The task is to find the pressure at which the minimum optical phonon frequency of ZrB2 (P6/mmm) reaches 448.17 cm⁻¹, within 1.00 cm⁻¹. PET-OMAD-S calculations in UPET provide the answer. The setup permits calculations at 0, 2.5, 5, 7.5 and 10 GPa and at no other settings.

At 5 GPa, the first run yields 454.95 cm⁻¹.

That is too high, and one run does not show which way to go, so the second run uses 2.5 GPa. It gives 448.25 cm⁻¹.

This lies within the tolerance around the target of 448.17 cm⁻¹, so the search stops after two runs.